Among 9 crystals that contain niobium, we look for one with a mean nearest-neighbour distance of 1.9119 Å, within 0.0200 Å. We calculate candidates one by one with AM05 in SIESTA. For each candidate, the table gives the known mean atomic mass.

| candidate | structure | mean atomic mass (u) |
|---|---|---|
| TaNb2CO2 | Cm | 68 |
| Sr2TiNbO6 | P4/mmm | 41 |
| NbMoSiC | P3m1 | 57 |
| Nb2O5 | I4/mmm | 38 |
| NbCo3 | Cu3Au type | 67 |
| Nb2Se5 | I4/mmm | 83 |
| Hf2TiNbN4 | Pmmm | 69 |
| TaNb2W5 | I4/mmm | 161 |
| Nb2S5 | I4/mmm | 49 |

For crystals that contain niobium, earlier results link a higher mean atomic mass to a larger mean nearest-neighbour distance in most cases. We let this steer the search. We start with NbCo3, whose mean nearest-neighbour distance comes out at 2.5375 Å. Too high. A lower mean atomic mass should help, so we try Nb2O5 (38 u) and get 1.9082 Å. This is the crystal we are looking for, so the search stops here.